The task is to find, among 9 crystals with the wurtzite structure, one with an effective hole mass of 0.435 mₑ (within 0.007 mₑ). Candidates are calculated one by one using LDA in CP2K.

From earlier calculations, we already know the minimum direct gap of every candidate. The table lists them.

| candidate | minimum direct gap (eV) |
|---|---|
| InP | 0.567 |
| SiSn | 0.314 |
| AlSb | 1.055 |
| AlAs | 1.808 |
| CdTe | 0.703 |
| AlP | 2.368 |
| SiGe | 0.593 |
| CdS | 0.928 |
| GaP | 1.262 |

Among crystals with the wurtzite structure, a larger minimum direct gap has mostly gone with a larger effective hole mass in earlier results. That guides the choice here.

We start with AlAs and get 0.300 mₑ. The result is too low. We move to AlP, whose minimum direct gap is larger at 2.368 eV, and get 0.439 mₑ. That matches 0.435 mₑ within the tolerance, so this is our crystal.